Using LAK in VASP 6.6.1, I searched for the biaxial strain in the (001) plane that brings the density of Si2GeSnO8 (Cmm2) to 5.66 g/cm³, within 0.01 g/cm³. The settings are limited to -3, -2, -1 and 0 %, so any run has to use one of them.

I started at 0 %, which gave 5.58 g/cm³. The value so far is too low. Since stretching a crystal usually lowers its density, I moved to −1 %, which gave 5.66 g/cm³. Since this lies within the tolerance, no further runs were needed. The search took two runs in total.